## Finding a crystal with a set density among crystals of space group P2_13

The question for this entry: which of 13 crystals of space group P2_13 has a density of 6.3 g/cm³, within 0.3 g/cm³? We calculate the density with PBEsol in VASP, one candidate at a time. For every candidate we already know the mean atomic mass. It is listed below.

| candidate | mean atomic mass (u) |
|---|---|
| AlCo | 42.96 |
| NiAsS | 55.23 |
| IrSbS | 115.35 |
| RuGe | 86.85 |
| CuGe | 68.09 |
| AlPt | 111.03 |
| CaPt | 117.58 |
| GaPd | 88.07 |
| IrSbTe | 147.19 |
| ZrSeS | 67.42 |
| IrSbSe | 130.98 |
| ReSi | 107.15 |
| NiGe | 65.66 |

Among crystals of space group P2_13, a higher mean atomic mass mostly goes with a higher density, according to earlier results. This tells us where to look first.

We start with IrSbSe, which gives 11.0 g/cm³.

To bring the value down we choose a lower mean atomic mass: CuGe has 68.09 u and gives 7.8 g/cm³.

Too high. The next candidate is NiAsS, with a lower mean atomic mass of 55.23 u, and it gives 6.2 g/cm³.

With 6.2 g/cm³, NiAsS meets the target of 6.3 g/cm³, so we stop here after three runs.